We look for the biaxial strain in the (001) plane that gives KTaO3 (cubic perovskite) a band gap of 2.10 eV, to within 0.01 eV, using PBEsol in VASP. The only settings we can calculate are -0.75, 0, +0.75 and +1.5 %.

At 0 % the calculation returns 2.08 eV. Below target, direction unknown. Second run at +0.75 %: 2.04 eV. The last change takes us further off. A run at −0.75 %, on the other side, yields 2.10 eV. The result falls within the tolerance, and the search ends.